The effective hole mass of crystals of four elements and the search for a given value

Using SCAN in VASP 6.6.1, I calculated the effective hole mass for one candidate at a time, to find which of 12 crystals of four elements reaches 1.80 mₑ within 0.06 mₑ. For the structures themselves, I relied on an earlier relaxation with PBEsol. The following table gives the band gap of the candidates, taken from earlier calculations.

| candidate | structure | band gap (eV) |
|---|---|---|
| GaIn2BN4 | P3m1 | 0.66 |
| Al5Sb3AsP | Cm | 1.02 |
| AlBPN | Pmc2_1 | 0.98 |
| Y2TaNbO8 | P2 | 3.98 |
| Y2ScGaN4 | R3m | 0.97 |
| CsLaAu4O8 | I-4 | 1.81 |
| MnCdSeS | Cm | 0.89 |
| HfSnPb2O6 | I4mm | 2.73 |
| Al2In4SbP5 | Pm | 0.60 |
| ZrTiPb2O6 | P4/mmm | 2.06 |
| Li2TaNbO6 | R-3 | 3.28 |
| AlGaIn2S6 | P-6m2 | 0.80 |

The search was guided by a trend seen in earlier results for crystals of four elements, namely that a larger band gap mostly comes with a larger effective hole mass.

For AlBPN, the first candidate, the result was 0.38 mₑ.

This value is too low. A larger band gap was called for, so I chose HfSnPb2O6, at 2.73 eV, which gave 0.69 mₑ.

The result being too low, the next candidate was Y2TaNbO8, which has a larger band gap (3.98 eV). It gave 1.80 mₑ.

The target is met by Y2TaNbO8, at 1.80 mₑ, after three runs in all.